This search looks for the biaxial strain in its plane that brings the minimum direct gap of GaTe (single layer) to 1.60 eV within 0.02 eV. All runs use PBE+D3(BJ) in VASP 6.6.1. We can run the calculations at -0.75, 0, +0.75 and +1.5 %, and at no other settings.

Starting at 0 %, the calculation gives 1.91 eV. Next comes +0.75 %, because the value is too high and one run alone does not tell which way to go. This gives 1.75 eV. A straight line through the last two runs reaches the target at about +1.45 %. The nearest available setting is +1.5 %, which gives 1.59 eV. Being within the tolerance, this result concludes the search.